### Finding the strain along [0001] under uniaxial stress that gives SrSi2Sn2 (P-3m1) a target volume per atom

Our aim is a volume per atom of 27.745 Å³ for SrSi2Sn2 (P-3m1), within 0.020 Å³. The setting to vary is the strain along [0001] under uniaxial stress, and each run is a PBE calculation in VASP. Runs can be done at 0, +0.75, +1.5 and +2.25 %, but not at any setting in between or beyond.

We start at 0 % and get 27.375 Å³. The value we have is too low, and we know that stretching a crystal usually gives it more volume. That points us to +0.75 %. This run gives 27.502 Å³. Drawing a straight line through the last two points puts the target near +2.19 %, so we run at +2.25 %, the closest setting available, and get 27.741 Å³. That falls close enough to 27.745 Å³, and the search is done.